### Matching a set volume per atom within a group of crystals that contain yttrium

Task: find which of 15 crystals that contain yttrium has a volume per atom of 11.77 Å³ within 0.50 Å³, calculating the volume per atom with MACE-MPA-0 in MACE for one candidate at a time.

The mean atomic mass, already known, is listed for each candidate:

```
candidate,mean atomic mass (u)
YGa3B3 (R3m),47.2
YTaSi2 (Pmc2_1),81.5
YNbSi2O8 (I-4m2),30.5
Y4SbClO4 (P2/m),57.7
YAg (CsCl type),98.4
Y2InTlSe2O2 (Pmm2),85.9
La5YTa2O14 (C2/m),62.2
YMg3 (Fm-3m),40.5
La2YSc3O9 (P4/mmm),43.0
YSn3 (Cu3Au type),111.3
Y2SeO2 (P-3m1),57.8
Y2AlSi2Sn (C2/m),63.3
YAl3Ru2 (P6/mmm),62.0
LaYRu4As4 (C2/m),93.2
YSc2In2N5 (C2/m),47.8
```

For crystals that contain yttrium, earlier results link a higher mean atomic mass mostly to a larger volume per atom. The next candidate is picked accordingly.

The first run, for YGa3B3, gives 17.00 Å³.

The result is too high. YNbSi2O8, with the lower mean atomic mass of 30.5 u, follows and gives 11.54 Å³.

So this crystal is the one sought.